# Data on Hf3Nb2O10 (I4/mmm): biaxial strain in the (001) plane and the resulting in-plane stress

The aim is to find the biaxial strain in the (001) plane at which the in-plane stress of Hf3Nb2O10 (I4/mmm) reaches 6.4 GPa, to within 2.0 GPa. The in-plane stress is calculated with PET-MAD-S 1.6 in UPET. Calculations are available only at the following settings: -2.4, -1.2, +1.2 and +2.4 %.

At -2.4 %, the first run yields -16.6 GPa. Because more stretching needs more tensile stress, a value that is too low points the search towards -1.2 %, where the result is -8.0 GPa. On a straight line through the two latest runs, the target falls at about +0.8 %. At +1.2 %, the nearest setting, the value is 7.4 GPa. That is close enough to 6.4 GPa, and no further runs are made. In total three runs were needed.